At which pressure does the volume per atom of CoRuSi4 (R-3m) come to 13.3 Å³ within 0.1 Å³? This was determined from a series of PBE calculations performed with CP2K. Runs are available at 0, 5, 10 and 20 GPa and at no other settings.

The first run, at 0 GPa, gives 14.0 Å³.
The current value is too high. As pressure lowers the volume per atom, the appropriate next setting is 5 GPa, and this yields 13.6 Å³.
From the last two runs, a linear estimate puts the target at approximately 8.7 GPa. At 10 GPa, the closest available setting, the value is 13.3 Å³.
This meets the target within the tolerance, and the search is therefore complete.